## Screening crystals of three elements by mean nearest-neighbour distance

Our goal is a mean nearest-neighbour distance of 2.64 Å, within 0.03 Å, among 13 crystals of three elements. We run GFN1-xTB in tblite on one candidate at a time. The following table gives the known mean atomic mass for each candidate.

<table>
<tr><th>candidate</th><th>mean atomic mass (u)</th></tr>
<tr><td>In5SbAs4 (I-4m2)</td><td>99.55</td></tr>
<tr><td>B3P2N (P3m1)</td><td>18.06</td></tr>
<tr><td>WSeS (P-3m1)</td><td>98.29</td></tr>
<tr><td>HfV3C4 (C2/m)</td><td>47.42</td></tr>
<tr><td>Si9GeC2 (P3m1)</td><td>29.12</td></tr>
<tr><td>In5As2P3 (Cm)</td><td>81.69</td></tr>
<tr><td>Ti5MoC6 (C2/m)</td><td>33.95</td></tr>
<tr><td>GaAlAs2 (R3m)</td><td>61.64</td></tr>
<tr><td>TiSi3C4 (P3m1)</td><td>22.52</td></tr>
<tr><td>Al8AsP7 (R3)</td><td>31.72</td></tr>
<tr><td>B7SbN8 (Imm2)</td><td>19.34</td></tr>
<tr><td>TaSi5C6 (P31m)</td><td>32.79</td></tr>
<tr><td>Al2AsP (Pmm2)</td><td>39.96</td></tr>
</table>

The choice is guided by what earlier results show for crystals of three elements: where the mean atomic mass is higher, the mean nearest-neighbour distance is mostly larger as well. First we calculate GaAlAs2 and get 2.44 Å. Too low. We pick In5As2P3, whose mean atomic mass is higher at 81.69 u, and obtain 2.59 Å. We are below the target. The next crystal, WSeS, has a higher mean atomic mass (98.29 u) and gives 2.45 Å. The result for WSeS breaks the rule of thumb, a reminder that the mean atomic mass is not the only factor. The search continues. To bring the result up, we choose In5SbAs4, whose mean atomic mass of 99.55 u is higher. Its result is 2.66 Å. Its value is close enough to 2.64 Å, which makes it the crystal we wanted. The search took four runs.